Tuning the lattice thermal conductivity at 300 K of SiO2 (P3_221) through the pressure

The task is to find the pressure at which SiO2 (P3_221) has a lattice thermal conductivity at 300 K of 9.52 W/(m K), within 0.40 W/(m K). Calculations with PBEsol, run in the unnamed plane-wave code, provide the answer. The available runs cover 0, 4, 8 and 12 GPa and nothing in between.

The search opens at 0 GPa, where the result is 5.06 W/(m K).

With the first run at an extreme setting already falling short, the search can move in one direction only. It continues with 4 GPa and obtains 9.56 W/(m K). With the target reached within the tolerance, no further runs are needed. In total the search took two runs.